The question is at which biaxial strain in the (001) plane the basal-plane lattice thermal conductivity at 300 K of C (diamond) reaches 2311 W/(m K), within 30 W/(m K). Calculations with PET-OMAD-S in UPET 0.3.1 answer it. Calculations are available only at -1.6, -0.8, +0.8 and +1.6 %.

Starting at −0.8 %, the result is 2186 W/(m K). The value falls short of the target, and the way to go is not yet known. A run at +0.8 % gives 1930 W/(m K). By a linear estimate from the last two runs, the target lies at about −1.58 %. The nearest setting, −1.6 %, yields 2316 W/(m K). At −1.6 %, the result of 2316 W/(m K) lies within the tolerance, and the search ends after three runs.

Each run described above appears in the table below, in the order carried out.

| strain (%) | basal-plane lattice thermal conductivity at 300 K (W/(m K)) |
|---|---|
| −0.8 | 2186 |
| 0.8 | 1930 |
| −1.6 | 2316 |